This search looks for the biaxial strain in the (001) plane that gives PdPtSiGe (P2_1/m) an in-plane stress of 0.8 GPa, within 0.2 GPa. Each run is a calculation with PBE in VASP 6.6.1. Runs were possible at a fixed set of values, namely -1, -0.5, +0.5 and +1 %.

We start at -1 %. The result is -1.9 GPa.

The result is too low. Basic physics says that more stretching needs more tensile stress. This makes +0.5 % the sensible next setting. It returns 0.9 GPa.

It lies within the tolerance of the target. No further run is needed.

Between the runs, an interpolation puts exactly 0.8 GPa at about +0.446 %.